# Finding the share of As replaced by Sb at which ZnSiAs2 (I-42d) reaches a chosen maximum zone-centre vibration frequency

We want to find the share of As replaced by Sb at which ZnSiAs2 (I-42d) has a maximum zone-centre vibration frequency of 396.5 cm⁻¹, within 3.0 cm⁻¹. The runs are done with r2SCAN, using the unnamed code. We should keep in mind that runs can only be made at the following settings: 0, 25, 50, 75 and 100 %.

A first run at 75 % yields 358.9 cm⁻¹.

We are too low, but one run does not show which direction raises the value. A second run at 50 % gives 366.6 cm⁻¹.

That moved toward the target without reaching it. The next run is further on, at 25 %, and gives 382.6 cm⁻¹.

A straight line through the last two runs reaches the target at about 3 %. The nearest available setting is 0 %, and it gives 395.9 cm⁻¹.

This result is within the tolerance, so the search is finished.